The mean nearest-neighbour distance of Si2Ge7Sn (R3m) is to be brought to 2.484 Å (tolerance 0.002 Å) by varying the biaxial strain in the (0001) plane. Each run uses PBE in VASP. Available settings for the runs: -2, -1, 0, +1 and +2 %. No other values can be run.

Starting at +2 %, the result is 2.495 Å. Value too high at this point. Because stretching a crystal usually moves its atoms apart, the correction points toward 0 %. Run at 0 %: 2.485 Å. That meets the target 2.484 Å within tolerance. Search stopped after two runs.